To find a crystal among 17 crystals that contain titanium with a density of 4.054 g/cm³ (within 0.300 g/cm³), I calculated candidates one at a time using AM05 in VASP 6.6.1.

Below is the mean atomic mass of each candidate, which is known in advance.

```
candidate           structure  mean atomic mass (u)
TiAl3                P6_3/mmc                 32.20
TiCoGe                  P-62m                 59.81
Hf3TiN4                 Pm-3m                 79.92
Ti3Al4                 I4/mmm                 35.93
PbTiO3       cubic perovskite                 60.61
TiSiO4                   Cmmm                 23.32
KTiTlF6                  P3m1                 45.04
TiTaPb2O6              P4/mmm                 73.92
TiVGe                  I4/mmm                 57.15
TiNbAl2Pt4             P4/mmm                121.88
TiSi                     Cmmm                 37.98
TiSn3Se2S6                 Cm                 62.86
TiNbCN                    R3m                 41.70
TiAl                CsCl type                 37.42
HfTi3                    Pmmm                 80.52
TiIrGe2                Pmn2_1                 96.34
Ti3Ir3Si2Ge             P-62m                 94.34
```

The choice is guided by a trend seen in earlier results for crystals that contain titanium: a higher mean atomic mass mostly goes with a higher density.

Starting with Ti3Ir3Si2Ge, the result is 10.770 g/cm³. Too high. Moving to a lower mean atomic mass, the next candidate is TiSi at 37.98 u, giving 4.503 g/cm³. Drawing a straight line through the last two points, the target sits near a mean atomic mass of 33.94 u. The closest remaining candidate is TiAl3 at 32.20 u, which gives 3.456 g/cm³. With the last result too low, TiAl follows (mean atomic mass 37.42 u, which is higher), and it gives 3.956 g/cm³. This crystal matches 4.054 g/cm³ within tolerance, which ends the search.